The target is a volume per atom of 19.06 Å³ for Ag2S (Cmcm), with a tolerance of 0.06 Å³. The biaxial strain in the (100) plane is varied, and each setting is calculated with PBEsol in VASP. Only the values -2.4, -1.2, 0, +1.2 and +2.4 % can be sampled in the calculations.

The first run, at -2.4 %, gives 18.78 Å³.

The last value was too low. It is known that stretching a crystal usually gives it more volume. This points to 0 % as the next setting. The run gave 19.36 Å³.

From a straight line through the last two points, the target lies at about -1.2 %. The run at -1.2 % gives 19.07 Å³.

The result is within the tolerance, so the search stops. In total we made three runs.

The runs are collected in the table that follows, in the order they were carried out.

| strain (%) | volume per atom (Å³) |
|---|---|
| -2.4 | 18.78 |
| 0 | 19.36 |
| -1.2 | 19.07 |